Finding the pressure that gives PtS (P4_2/mmc) its target minimum direct gap

At which pressure does the minimum direct gap of PtS (P4_2/mmc) hit 1.114 eV, within 0.020 eV? We find out by running G0W0@PBE calculations in VASP. All structures used here come from an earlier relaxation with PBEsol. We can run the calculations at 0, 3, 6 and 12 GPa and at no other settings.

Our first run is at 12 GPa. It comes out at 0.853 eV. The starting run used an end-of-range setting, and the result undershot. Only one side is left to try, so 3 GPa comes next, with a result of 1.231 eV. The straight line through the two most recent runs hits the target around 5.8 GPa. At 6 GPa, the nearest available setting, we get 1.104 eV. Good enough: it is inside the tolerance band around 1.114 eV, so no further runs are needed.